At what share of Cu replaced by Ni does CuO (P4_2/mmc) have a lattice parameter c of 5.1256 Å, within 0.0080 Å? This is determined by calculation, using r2SCAN+rVV10 in the unnamed code. Calculations can only be run at the following settings: 0, 25, 50, 75 and 100 %.

At 100 % the result is 4.9571 Å.

The initial run was made at a limit of the range, and its value is below the target. With only one side left to explore, the next run is 50 %. The result is 5.0324 Å.

The change was in the right direction but insufficient, so we went on to 25 %, which gives 5.0910 Å.

A straight line through the last two runs suggests 10 %. The nearest setting that can be used is 0 %, giving 5.1237 Å.

The result is within tolerance of the target of 5.1256 Å, and the search closes here.